### Looking through crystals that contain indium for a suitable effective electron mass

Using CP2K with LDA, the effective electron mass is calculated for one candidate at a time, to find which of 13 crystals that contain indium has a value of 0.36 mₑ, within 0.01 mₑ.

The table below lists the band gap of each candidate, taken from earlier calculations.

| candidate | structure | band gap (eV) |
|---|---|---|
| InBN2 | P-62m | 0.9 |
| ScInSi2O7 | C2 | 3.6 |
| AlGaIn2AsP3 | Amm2 | 0.7 |
| Al2GaInSb4 | Cm | 0.5 |
| Ga2In2AsP3 | Amm2 | 0.5 |
| GaInN2 | Pmc2_1 | 0.6 |
| Ga2InN3 | P6_3/mcm | 0.8 |
| AlInS3 | R32 | 1.4 |
| Cs2In2Br3Cl3 | Fmm2 | 0.5 |
| ScAlIn2N4 | Pm | 1.3 |
| AlGa3In2AsP5 | P1 | 1.2 |
| Al3InO6 | R-3 | 3.8 |
| K2GaInSe4 | I-42m | 1.8 |

Among crystals that contain indium, a larger band gap has mostly been found together with a larger effective electron mass in earlier results, so this helped decide which candidate to try next. InBN2 is calculated first, with a result of 0.24 mₑ. The value is too low. The next choice is therefore K2GaInSe4, which has a larger band gap of 1.8 eV, and its result is 0.37 mₑ. With this value inside the tolerance, this crystal is the one that was looked for.